Aim: to find the biaxial strain in its plane at which the band gap of ZrBrN (single layer) reaches 1.674 eV, within 0.020 eV. Method: LDA calculations in FLEUR. Only the settings -2, -1, 0, +1 and +2 % are available for the calculations.

Run 1, at −2 %, gives 1.972 eV. The first run used an end setting of the range and its result was too high, so only settings on one side remain. The next is −1 %, which gives 1.867 eV. A straight line through the last two runs reaches the target at about +0.8 %. The nearest available setting is +1 %, which gives 1.669 eV. This is within the tolerance, and the search ends.